# A survey of crystals with the rutile structure for a target elastic constant C44

To identify, among 13 crystals with the rutile structure, a crystal with an elastic constant C44 of 129.9 GPa to within 5.0 GPa, r2SCAN calculations in VASP are carried out for one candidate after another. From earlier work, the volume per atom is available for each of the candidates, and is collected in the following table.

```
candidate  volume per atom (Å³)
WO2                        11.1
VO2                         9.8
SiO2                        7.8
HfO2                       12.4
IrO2                       10.8
TiO2                       10.4
RuO2                       10.4
MgH2                       10.0
SnO2                       12.1
MgF2                       10.7
CaH2                       15.7
PbO2                       14.2
GeO2                        9.3
```

Which candidate to try is decided with reference to crystals with the rutile structure, for which earlier work shows that a larger volume per atom is mostly accompanied by a lower elastic constant C44.

Starting with IrO2, one obtains an elastic constant C44 of 113.5 GPa. As the result falls short of the target, the next candidate should have a smaller volume per atom. TiO2, with 10.4 Å³, yields 127.3 GPa. This crystal therefore meets the requirement, and the search is complete.